We are looking among 15 films that contain magnesium for one with a band gap of 1.386 eV, to within 0.100 eV. Each candidate is calculated separately with PBEsol in Quantum ESPRESSO.

The table below lists the mean nearest-neighbour distance of each candidate, taken from earlier calculations.

| candidate | crystal structure | film | mean nearest-neighbour distance (Å) |
|---|---|---|---|
| MgScGaO4(11-20) | R3m | 6.6 Å | 1.92 |
| MgSnO3(11-20) | R-3 | 5.3 Å | 2.00 |
| MgZn3O4(100) | Imm2 | 3.5 Å | 1.89 |
| MgTiIn2N4(11-20) | P-6m2 | 5.3 Å | 2.01 |
| LaMg2Ni(001) | Cmcm | 8.2 Å | 2.72 |
| MgO2(11-20) | R-3m | 4.8 Å | 1.65 |
| Mg3Zn2CuO6(10-10) | – | 10 Å, Cu at the surface | 2.00 |
| MgAl(001) | Fd-3m | 10.6 Å | 2.86 |
| MgCd2S3(11-20) | P3m1 | 8.2 Å | 2.43 |
| MgScAl2(111) | – | 8 Å, Al at the surface | 3.00 |
| MgGaAu2(10-10) | P6_3/mmc | 11.4 Å | 2.63 |
| LiMgSn(110) | half-Heusler | 9.0 Å | 2.76 |
| MgHg2SeS2(11-20) | P3m1 | 6.3 Å | 2.48 |
| SrMgS2(001) | – | 10 Å, Sr at the surface | 2.60 |
| MgV2O6(010) | C2/m | 5.2 Å | 1.72 |

To pick candidates we lean on earlier results for films that contain magnesium: those with a larger mean nearest-neighbour distance mostly have a smaller band gap.

First up is MgSnO3(11-20), with a result of 2.076 eV. Above target, so we go to MgCd2S3(11-20), whose mean nearest-neighbour distance is larger at 2.43 Å. Result: 2.092 eV. With MgCd2S3(11-20) we went further from the target instead of closer. The mean nearest-neighbour distance clearly does not decide everything, but we continue. To bring the value down we choose a larger mean nearest-neighbour distance: LaMg2Ni(001) has 2.72 Å and gives 0.000 eV. A linear estimate from the last two results points to a mean nearest-neighbour distance of about 2.53 Å. The closest remaining candidate is MgHg2SeS2(11-20), at 2.48 Å. It gives 1.337 eV. MgHg2SeS2(11-20) meets the target with 1.337 eV, after four runs.